The aim here is to find at which biaxial strain in the (001) plane the minimum direct gap of K2WO4 (C2/m) comes to 4.77 eV, within 0.01 eV. I answer this with PBEsol calculations in VASP. Calculations can be carried out only at the following settings: -0.8, 0, +0.8 and +1.6 %.

My first run used 0 % and gave a value of 4.74 eV. The result is too low, but one point cannot show the direction of change, so I added a run at +0.8 %. This gave 4.70 eV. A straight line through the last two runs reaches the target at about -0.60 %. The nearest available setting is -0.8 %, which gave 4.77 eV. The result agrees with the target within the tolerance, and the search was complete after three runs.